Target: an effective hole mass of 0.571 mₑ, within 0.020 mₑ. Candidates: 9 crystals that contain palladium. Method: LDA in GPAW 26.7.0, one candidate per run.

The table lists the band gap for each candidate, taken from earlier calculations.

| candidate | band gap (eV) |
|---|---|
| TiPdGe (half-Heusler) | 0.7 |
| HfPdSi (half-Heusler) | 0.8 |
| Li2PdH4 (I4/mmm) | 1.0 |
| HfPdGe (half-Heusler) | 0.6 |
| ScPdSb (half-Heusler) | 0.3 |
| HfPdSn (half-Heusler) | 0.4 |
| ZrPdSn (half-Heusler) | 0.5 |
| HfPdPb (half-Heusler) | 0.3 |
| TiPdSn (half-Heusler) | 0.5 |

For crystals that contain palladium, earlier results show band gap and effective hole mass mostly rising together. A larger band gap therefore points to a larger effective hole mass.

First calculated is HfPdPb: 0.429 mₑ. The value falls short of the target, which points to a larger band gap. HfPdSn, with 0.4 eV, gives 0.511 mₑ. Since the result lies below the target, ZrPdSn comes next, with a larger band gap of 0.5 eV. Its value is 0.576 mₑ. That matches the target of 0.571 mₑ, so this is the crystal sought. The search ends after three runs.